Setting the volume per atom of Ir (fcc) by share of Ir replaced by Cu

At which share of Ir replaced by Cu does the volume per atom of Ir (fcc) reach 12.92 Å³, within 0.10 Å³? Calculations with PBEsol in Quantum ESPRESSO answer this question. Only the following settings are available for the runs: 0, 25, 50, 75 and 100 %.

The search begins at 75 %, which gives 12.05 Å³. One run leaves the direction open, and the value is too low. The second run, at 25 %, gives 13.57 Å³.

From a linear estimate through the last two runs, the target lies at about 46 %. The closest setting, 50 %, gives 12.85 Å³. Since the result falls within the tolerance of the target, the search ends.